The task is to find, among 13 aluminium-doped crystals that contain oxygen, one with a change in volume per atom of 2.7 % within 0.2 %. Each candidate is calculated in turn with PBE in VASP. For each candidate, earlier calculations provide the distance to the site's neighbours:

```
candidate,crystal structure,defect,mean distance to neighbours (Å)
MgTiB2O6,R-3,"Al-doped, cell of 40 atoms",1.9456
MgZnCdO3,P3m1,"Al-doped, cell of 24 atoms",2.0050
Zr2SiSnO8,I-4m2,"Al-doped, cell of 48 atoms",1.7651
MgSiO3,R32,"Al-doped, cell of 40 atoms",1.9323
SnPb2O4,P4_2/mbc,"Al-doped, cell of 28 atoms",1.9816
ZnCdSn2O6,R3,"Al-doped, cell of 40 atoms",1.9483
Li6ZnO4,P4_2/nmc,"Al-doped, cell of 44 atoms",1.8227
Si3GeO8,P1,"Al-doped, cell of 24 atoms",1.7473
Ga2CdO4,spinel,"Al-doped, cell of 28 atoms",1.9642
ZnO,zinc blende,"Al-doped, cell of 32 atoms",1.8122
CoPdO2,R-3m,"Al-doped, cell of 28 atoms",1.9020
Mg3ZnO4,P4/mmm,"Al-doped, cell of 32 atoms",1.9749
Re2PbO6,R-3m,"Al-doped, cell of 27 atoms",1.9233
```

Earlier results for aluminium-doped crystals that contain oxygen show that those with a larger distance to the site's neighbours mostly have a smaller change in volume per atom. This guides the choice of the next candidate.

The search begins with Al-doped MgTiB2O6, which gives -1.1 %.

Since the value is too low, the search moves to a smaller distance to the site's neighbours. The choice is Al-doped Zr2SiSnO8 (1.7651 Å), which gives 0.9 %.

Too low. Next is Al-doped Si3GeO8, chosen for its smaller distance to the site's neighbours of 1.7473 Å, and it gives 2.7 %.

That matches the target of 2.7 %, and the search stops after three runs.